### Finding the biaxial strain in the (0001) plane at which Na2HCl (R-3m) has the desired band gap

The aim is to find the biaxial strain in the (0001) plane at which the band gap of Na2HCl (R-3m) comes to 4.068 eV, within 0.007 eV. Calculations with PBE in FLEUR are used for this. The crystal structures had been relaxed beforehand with a different method, PBEsol. Calculations are possible at -2.4, -1.6, -0.8 and 0 % and at no other settings.

A first run is made at 0 %. It gives 4.054 eV. The first value, obtained at the extreme setting, falls short of the target. Only one side is left open, and the next run, with −0.8 %, gives 4.090 eV. Result: no setting found. The target (4.068 eV) lies between the values from −0.8 % and 0 %, two neighbouring settings, and both miss the tolerance. The closest value is 4.054 eV, from 0 %. A linear estimate between them gives about −0.31 %.